Looking through crystals of two elements for a given minimum direct gap

Among 13 crystals of two elements, I searched for one with a minimum direct gap of 5.984 eV, within 0.100 eV. The calculations used PBEsol in GPAW, one candidate per run. The structures were not relaxed with the method used here. That step was done with r2SCAN.

The mean atomic mass is already known for each candidate. Here it is:

| candidate | structure | mean atomic mass (u) |
|---|---|---|
| K3Sb | P6_3/mmc | 59.8 |
| PtO2 | Pnnm | 75.7 |
| SiO2 | P4_12_12 | 20.0 |
| Cu2O | Pn-3m | 47.7 |
| SiSe2 | C222_1 | 62.0 |
| SnO2 | C222_1 | 50.2 |
| BaC2 | I4/mmm | 53.8 |
| SiGe | Pmm2 | 50.4 |
| SiC | P6_3mc | 20.0 |
| ZnH2 | rutile | 22.5 |
| SnC3 | P-4m2 | 38.7 |
| CoSb3 | Im-3 | 106.1 |
| Si5Ge7 | R3 | 54.1 |

For crystals of two elements, earlier results link the two properties in opposite directions. Those with a higher mean atomic mass mostly have a smaller minimum direct gap. I picked candidates on that basis.

CoSb3 came first. Its minimum direct gap is 0.209 eV. This falls short. ZnH2 has a lower mean atomic mass, 22.5 u, so I tried it next. It gives 1.780 eV. Too low, so I picked SiO2, whose mean atomic mass is lower at 20.0 u. Its result is 6.027 eV. So SiO2 fits, with a result of 6.027 eV. I needed three runs to get there.